## Adjustment of biaxial strain in the (010) plane to set the in-plane stress of SiGeN2O (P2_1)

The aim was to find the biaxial strain in the (010) plane at which the in-plane stress of SiGeN2O (P2_1) reached 3.482 GPa, within 0.300 GPa. This was answered with MACE-MPA-0 calculations in MACE. No runs were possible between or beyond the listed settings, which were -1.5, -0.75, +0.75 and +1.5 %.

A first run at -0.75 % gave -1.643 GPa. So far the value had been too low. It is known that more stretching needs more tensile stress. On that basis +0.75 % was chosen next, and it gave 1.679 GPa.

The last two runs, joined by a straight line, met the target near +1.56 %. The next run used +1.5 %, as near as was available, and gave 3.450 GPa. The value lay within the tolerance, which ended the search.

Each run described above appears below, in the order in which it was made.

| strain (%) | in-plane stress (GPa) |
|---|---|
| -0.75 | -1.643 |
| 0.75 | 1.679 |
| 1.5 | 3.450 |